This study identifies, by calculation, the thickness of a film with (10-10) faces required for the mean nearest-neighbour distance of PdTe (NiAs type) to equal 2.71 Å within 0.01 Å. All runs use r2SCAN as implemented in VASP. The settings considered here are limited to 3.6, 7.2, 10.8 and 14.4 Å.

Starting at 10.8 Å, we obtain 2.76 Å.

The value so far is above the target. To establish the direction of change, a second run is made at 3.6 Å, returning 2.71 Å. As this matches 2.71 Å within the tolerance, the procedure is complete after two runs.